# Adjusting pressure to reach a target volume per atom in BiSbTe2O2 (Cmmm)

Calculations at the r2SCAN level in the unnamed code are used here to find at which pressure the volume per atom of BiSbTe2O2 (Cmmm) equals 22.150 Å³, within 0.080 Å³. We can run the calculations at 0, 1.5, 3, 4.5 and 6 GPa, and at no other settings.

Starting at 3 GPa, the calculation gives 22.936 Å³.

The value so far is too high. Because pressure lowers the volume per atom, the next run uses 6 GPa, which gives 22.181 Å³.

This lies within the tolerance, so the search ends here.